Find, among 13 sheets that contain tungsten, one with an ionisation energy of 5.395 eV within 0.040 eV. Each candidate is calculated in turn with PBE+D3(BJ) in VASP. From earlier calculations, the candidates have the following values of mean nearest-neighbour distance.

```
candidate          form  mean nearest-neighbour distance (Å)
WSe2       single layer                                 2.54
WMo3S8     single layer                                 2.40
WMoS4          4 layers                                 2.40
WMo2Se2S4  single layer                                 2.43
W3MoS8     single layer                                 2.41
WTeS       single layer                                 2.51
Cu2WSe2S2  single layer                                 2.30
W2SeS3     single layer                                 2.43
WMoSe4         3 layers                                 2.53
WMoTe2Se2  single layer                                 2.61
Au2WS4     single layer                                 2.33
NbWS4      single layer                                 2.42
Cu2WS4         2 layers                                 2.26
```

Earlier results for sheets that contain tungsten show mean nearest-neighbour distance and ionisation energy mostly moving in opposite directions: a larger mean nearest-neighbour distance, a lower ionisation energy. The next candidate is chosen accordingly.

The search begins with WTeS, giving 4.767 eV.

Since the value is too low, Au2WS4 follows, its mean nearest-neighbour distance being smaller at 2.33 Å. It yields 5.047 eV.

The result is below the target, so we move to a smaller mean nearest-neighbour distance and take Cu2WS4, at 2.26 Å. Result: 5.693 eV.

A linear estimate places the target at about 2.29 Å in mean nearest-neighbour distance. Of the remaining crystals, Cu2WSe2S2 (2.30 Å) is nearest. Result: 5.392 eV.

So Cu2WSe2S2 is the crystal sought: 5.392 eV, found after four runs.